At which pressure does the volume per atom of SiO2 (rutile) reach 7.621 Å³, within 0.010 Å³? I answer this with LDA calculations in CP2K. Keep in mind that the calculations cover just 0, 2, 4 and 8 GPa. Values in between were not computed.

I begin with 4 GPa, which yields 7.570 Å³. The value so far is too low. Since pressure lowers the volume per atom, I know which side to search on, and I try 0 GPa next. It gives 7.668 Å³. A straight line through the last two runs reaches the target at about 1.9 GPa. The nearest setting available is 2 GPa, and it gives 7.618 Å³. That is within the tolerance, which ends the search.

The table below lists all the runs I have just described, in the order in which I made them.

| pressure (GPa) | volume per atom (Å³) |
|---|---|
| 4 | 7.570 |
| 0 | 7.668 |
| 2 | 7.618 |